Calculations with mBJ in VASP are made one candidate at a time, to find which of 10 crystals that contain arsenic has an effective electron mass of 0.361 mₑ, within 0.020 mₑ. Structural relaxation was done beforehand, with PBEsol.

Previous calculations supply the band gap for all of the candidates, collected here.

| candidate | band gap (eV) |
|---|---|
| Al5GaSbAs5 (Pm) | 1.51 |
| Al10Sb3As2P5 (Pm) | 1.33 |
| Li2MgPbAsPO8 (P3) | 6.01 |
| ZnSiAs2 (I-42d) | 1.75 |
| AlBAsN (R3m) | 1.15 |
| Al3AsP2 (P3m1) | 2.08 |
| NaLiAs2Se4 (Cm) | 0.71 |
| Li2BiAsO6 (R3) | 2.84 |
| Al2GaBAs4 (P-42m) | 1.12 |
| In4SbAs2P (P-42m) | 0.46 |

Earlier results for crystals that contain arsenic show that those with a larger band gap mostly have a larger effective electron mass as well, which helps guide the choice. The first candidate is Al5GaSbAs5, and its effective electron mass comes out as 0.184 mₑ. Below the target, then. Next in line is Al3AsP2, chosen for its larger band gap of 2.08 eV, and it gives 0.369 mₑ. That matches the target of 0.361 mₑ, so this crystal is the one sought.